## Following the volume per atom of HfNbO4 (P-4m2) as the strain along [110] under uniaxial stress changes, up to the target value

Here the task is to find which strain along [110] under uniaxial stress gives HfNbO4 (P-4m2) a volume per atom of 10.88 Å³, within 0.01 Å³, and PBE calculations in VASP 6.6.1 do the work. What we have to work with is a fixed set of settings, namely -3.6, -2.4, -1.2 and 0 %.

The first run is at 0 %, and it comes out at 10.98 Å³. What we have so far is too high. Physics helps here: stretching a crystal usually gives it more volume. Following that, the next setting is -2.4 %, and it gives 10.88 Å³. That is close enough, and with two runs made the search is finished.